For Sc3Al2N5 (R-3m), the strain along [11-20] under uniaxial stress is varied until the volume per atom comes to 10.356 Å³, within 0.007 Å³. The calculations use PBE in VASP 6.6.1. Calculations are limited to -0.75, 0, +0.75 and +1.5 %.

The first run, at 0 %, gives 10.308 Å³. The search moves to +0.75 %, because the value is too low and stretching a crystal usually gives it more volume. At +0.75 % the result is 10.352 Å³. This meets the target: +0.75 % gives 10.352 Å³.